### WMoS4 (P-6m2): biaxial strain in the (0001) plane required for a target band gap

For WMoS4 (P-6m2), the aim is a band gap of 0.713 eV, within 0.020 eV, by adjusting the biaxial strain in the (0001) plane. Each run is calculated with PBE in CP2K 2026.2. All structures used here had previously been relaxed with PBE+D3(BJ). Runs could be performed at 0, +0.5, +1 and +1.5 % and at no other settings.

The first run, at +1.5 %, gives 0.669 eV. The value from the first run, made at an extreme setting, lies below the target. With the search thus confined to one side, +0.5 % follows and gives 0.825 eV. Drawn through the last two runs, a straight line meets the target at about +1.22 %. The next run is at +1 %, the nearest setting, and gives 0.765 eV. Between the neighbouring settings +1 % and +1.5 % the value passes through the target of 0.713 eV, but neither result is within the tolerance. Of the two, +1.5 % comes closest, with 0.669 eV. Interpolating linearly, the target would be reached near +1.27 %.